Choice of biaxial strain in the (001) plane for a target band gap in SrO2 (Cmcm)

I ask at which biaxial strain in the (001) plane the band gap of SrO2 (Cmcm) reaches 3.059 eV, within 0.008 eV, and answer it with r2SCAN+D3(BJ) calculations in the unnamed code. For this question I am restricted to runs at -1, 0, +1 and +2 %.

Beginning with 0 %, I get 3.036 eV.

This lies too low, but from one point I cannot tell which way the setting should move. A second run at -1 % gives 3.077 eV.

I end the search without a match. Between -1 % and 0 %, two neighbouring settings, the result passes 3.059 eV, yet both fall outside the tolerance. Of the two, -1 % comes closest with 3.077 eV. Interpolating linearly, I place the target at about -0.6 %.